### Searching crystals of space group P6_3/mmc for a chosen volume per atom

Using LDA in SIESTA 5.4.2, we will calculate the volume per atom of 9 crystals of space group P6_3/mmc one by one until we find one at 34.6 Å³, allowing a deviation of 0.6 Å³. The mean atomic mass of each candidate is already known, as listed in the table below.

\begin{tabular}{lr}
\hline
candidate & mean atomic mass (u) \\
\hline
ScInO3 & 41.6 \\
Zr4AlN3 & 54.2 \\
RbLiO & 36.1 \\
Ti4AlN3 & 32.6 \\
Sn & 118.7 \\
VTe2 & 102.0 \\
SrIn2As2 & 93.4 \\
Li3Sb & 35.6 \\
Hf4AlN3 & 97.9 \\
\hline
\end{tabular}

Here a trend helps: among crystals of space group P6_3/mmc, a higher mean atomic mass mostly goes with a larger volume per atom, according to earlier results. This guides which candidate to try next.

To start, we calculate ScInO3 and obtain 12.4 Å³. This is too low, so a crystal with a higher mean atomic mass is taken next: Sn, with 118.7 u. It gives 34.3 Å³. This crystal matches the target, which ends the search after two runs.